Which of 15 crystals that contain beryllium has a band gap of 1.66 eV, within 0.09 eV? The band gap is calculated for one candidate at a time, with r2SCAN in GPAW. For each candidate, earlier calculations provide the formation energy. These values are given in the table.

| candidate | formation energy (eV/atom) |
|---|---|
| BeCu2GeTe4 (I-4) | −0.2195 |
| BeCuS2 (P-4m2) | −0.7071 |
| HfBe2 (P6/mmm) | −0.2039 |
| BeCdSn2As4 (I-42m) | −0.2226 |
| Mg2BeCd2HgSe6 (Pm) | −0.9013 |
| Be2SiGeP4 (I-4) | −0.3978 |
| Be3CdTe2S2 (Cmm2) | −0.6525 |
| BeIn2P2S (P-6m2) | −0.1717 |
| ZnBeGeSnP4 (I-4) | −0.2834 |
| ZnBeGaCuS4 (I-4) | −0.9137 |
| Be2GeSnP4 (I-4) | −0.3133 |
| TaBe12 (I4/mmm) | −0.1511 |
| Be3InBi2P (P-6m2) | 0.1663 |
| Be4InAu3 (R3) | 0.0112 |
| Be4TeSe3 (P-43m) | −0.7908 |

We choose candidates using a trend in earlier results for crystals that contain beryllium. In these, the band gap is mostly smaller when the formation energy is higher.

For ZnBeGaCuS4, the first candidate, the calculated band gap is 2.37 eV. This is too high, so the next candidate has a higher formation energy: Be3CdTe2S2, with −0.6525 eV/atom. It gives 1.60 eV. The value fits the target within the tolerance. The search ends after two runs.